### Which of the antimony-doped crystals has the wanted maximum gap near the Fermi level

The aim is to identify, among 12 antimony-doped crystals, a crystal with a maximum gap near the Fermi level of 1.86 eV within 0.05 eV, calculating the maximum gap near the Fermi level of one candidate after another with PBEsol in GPAW.

Earlier calculations have already provided the distance to the site's neighbours of every candidate, summarised in the table that follows.

```
candidate	crystal structure	defect	mean distance to neighbours (Å)
SiGe2	P3m1	Sb-doped, cell of 36 atoms	2.642
SiGe3O8	Cmmm	Sb-doped, cell of 24 atoms	2.031
Al4As3P	Pmm2	Sb-doped, cell of 32 atoms	2.610
Al6Te2Se3S	–	Sb-doped, sheet, cell of 36 atoms	2.607
SiGe3	R3m	Sb-doped, cell of 28 atoms	2.652
CaH2	Pnma	Sb-doped, cell of 24 atoms	2.477
Al5GaAs6	Pmm2	Sb-doped, cell of 24 atoms	2.602
BeTe	zinc blende	Sb-doped, cell of 32 atoms	2.401
Si3Ge3N8	P-6	Sb-doped, cell of 28 atoms	2.045
RbKTiCl6	F-43m	Sb-doped, cell of 36 atoms	2.503
LiGaSe2	Pna2_1	Sb-doped, cell of 32 atoms	2.756
Si5Ge9	R3m	Sb-doped, cell of 42 atoms	2.623
```

Among antimony-doped crystals, a larger distance to the site's neighbours has generally gone together with a smaller maximum gap near the Fermi level in earlier results, which helps to decide which candidate to try. The first candidate is Sb-doped SiGe3, with a calculated maximum gap near the Fermi level of 0.21 eV. Since the result lies below the target, the next candidate should have a smaller distance to the site's neighbours. The crystal Sb-doped Si3Ge3N8, with 2.045 Å, gives 1.85 eV. The answer is therefore Sb-doped Si3Ge3N8, with 1.85 eV, found in two runs.